In this exercise, the volume per atom of 12 crystals of space group P4/mmm that contain oxygen is calculated candidate by candidate with r2SCAN in VASP, until one is found at 12.78 Å³ within 0.10 Å³. The mean atomic mass of each candidate is already known and is listed below.

```
candidate   mean atomic mass (u)
BaSrHfSnO6                  61.8
Sr3ZrTi2O9                  39.6
Sr3ZrSn2O9                  49.0
MgFeO2                      28.0
Ba2TaFeO6                   60.7
KScTi2O6                    27.6
NaLiTa2O6                   48.8
Ba2ZrHfO6                   64.0
Ba2TaAlO6                   57.9
SrHfTi2O6                   45.8
BaMgSn2O6                   49.5
Ba2HfGeO6                   62.2
```

Among crystals of space group P4/mmm that contain oxygen, a higher mean atomic mass has mostly gone together with a larger volume per atom in earlier results. We use this tendency to choose among the candidates.

The search starts at KScTi2O6, whose calculated volume per atom is 11.31 Å³. Too low a value calls for a higher mean atomic mass. The next candidate is Sr3ZrTi2O9, at 39.6 u, and it yields 12.81 Å³. This crystal is therefore the one sought, and the search ends here.